Finding the pressure that gives RbBr (rock salt) the wanted volume per atom

Task: find the pressure at which the volume per atom of RbBr (rock salt) reaches 39.09 Å³, within 0.20 Å³. We answer this with r2SCAN calculations in VASP 6.6.1. Pick the setting from this list: 0, 0.5, 1 and 2 GPa. Other values cannot be run.

First we calculate at 0 GPa. This gives 41.54 Å³. So far the result is too high. We use a known fact here: pressure lowers the volume per atom. This points to 1 GPa, which gives 39.09 Å³. At 1 GPa we get 39.09 Å³. This meets the target of 39.09 Å³. It took two runs.